## Target mean nearest-neighbour distance for Ge (diamond): search over pressure

Calculations with PBEsol in GPAW 26.7.0 are used to determine the pressure at which the mean nearest-neighbour distance of Ge (diamond) equals 2.388 Å, within 0.004 Å. Calculations are available only at the following settings: 0, 2, 4 and 8 GPa.

Starting at 2 GPa, the calculation returns 2.440 Å.

It is known that pressure usually brings the atoms closer together. As the value was too high, the search moved to 8 GPa, and the result was 2.387 Å.

The result agrees with the target of 2.388 Å within the tolerance, so no further runs were made.